To find a crystal among 12 crystals of space group P-3m1 that contain carbon whose density equals 8.2 g/cm³ within 0.4 g/cm³, we calculated the density candidate by candidate using PET-OMAD-S in UPET. The known values of the mean atomic mass for the candidates are collected in the following table.

| candidate | mean atomic mass (u) |
|---|---|
| Hf4Ta2CN5 | 96.5 |
| ZrTa5C6 | 89.0 |
| MgTl2C2 | 91.4 |
| Nb4V2C3 | 56.6 |
| Na2PdC2 | 35.3 |
| NbSnC2 | 58.9 |
| TiTa5C6 | 85.4 |
| Ta2Nb4C3 | 85.5 |
| Hf2TaC3 | 95.7 |
| K2PdC2 | 41.7 |
| HfNbAlC | 77.6 |
| Ta5VC6 | 85.6 |

Earlier results for crystals of space group P-3m1 that contain carbon show that those with a higher mean atomic mass mostly also have a higher density, and this trend guided the choice among the candidates.

We began with Nb4V2C3, for which the calculation yields 7.4 g/cm³. The value falls short of the target, and we therefore selected NbSnC2, whose mean atomic mass of 58.9 u is higher. Its calculation gives 6.8 g/cm³. Against the rule of thumb, NbSnC2 yields a value further from the target, so the mean atomic mass alone cannot account for the trend. We continued with the candidates still left. As the value lies below the target, the search continued with HfNbAlC, which has a higher mean atomic mass of 77.6 u and gives 8.4 g/cm³. The crystal thus meets the target of 8.2 g/cm³ within the tolerance and is the one the search was aimed at.